For YTaO4 (P-4m2), I searched for the pressure that gives a minimum direct gap of 2.934 eV within 0.010 eV, using calculations with PW91 in Quantum ESPRESSO. My calculations are limited to the settings 0, 3, 6 and 12 GPa.

I started at 0 GPa and got 2.872 eV. Since I had started at one end of the range and the result was too low, I could only move in one direction. I chose 6 GPa next, and it gave 2.911 eV. From a linear estimate based on the last two runs, the target should be at about 9.5 GPa. I ran the closest available setting, 12 GPa, and got 2.960 eV. So the search ended here. The settings 6 GPa and 12 GPa are next to each other, and their results bracket 2.934 eV without either being close enough. I report 6 GPa as the closest, with 2.911 eV. Drawing a straight line between the two results, I estimate that the target would be reached at about 8.8 GPa.